**Finding the pressure that gives VHI (P6_3/mmc) a chosen volume per atom**

This section asks what pressure brings the volume per atom of VHI (P6_3/mmc) to 21.7 Å³. A tolerance of 0.2 Å³ applies, and the calculations use PBE in GPAW. No settings other than 0, 2, 4 and 8 GPa can be run.

The initial run is made at 0 GPa and gives 23.8 Å³. So far the value is too high. The relevant fact is that pressure lowers the volume per atom. Accordingly, 4 GPa is tried next. Its result is 21.7 Å³. This lies within the tolerance of the target, and the search ends.